**Locating a wanted minimum direct gap among crystals that contain phosphorus**

Among 14 crystals that contain phosphorus, one with a minimum direct gap of 2.10 eV within 0.07 eV is the goal. We compute the minimum direct gap candidate by candidate with r2SCAN+D3(BJ) in the unnamed code. For each candidate, earlier calculations already provide the formation energy. The following table summarises these values.

```
candidate   structure  formation energy (eV/atom)
Al2In2As3P       Amm2                      −0.485
Al3Ga2InP6       P31m                      −0.586
In4AsP3            Cm                      −0.363
GaIn2AsP2          Cc                      −0.396
Zn2SiGeP4         I-4                      −0.341
In5AsP3N         Imm2                      −0.228
AlGa4P5          Imm2                      −0.563
CuAg2PS4          I-4                      −0.346
BeSnP2          I-42d                      −0.295
Al5AsP3N         Imm2                      −0.711
ZnP2           Pna2_1                      −0.314
Al3PN2           Amm2                      −0.352
In6SbAs2P3       P31m                      −0.309
PTeI             P3m1                      −0.052
```

Among crystals that contain phosphorus, a higher formation energy mostly goes with a smaller minimum direct gap, as earlier results show. The search uses this to pick candidates.

First in line is Al3PN2, with a calculated minimum direct gap of 1.09 eV. Since the value is too low, the search moves to Al3Ga2InP6, whose formation energy is lower at −0.586 eV/atom. Its result is 2.13 eV. The search therefore ends with this crystal, after two runs.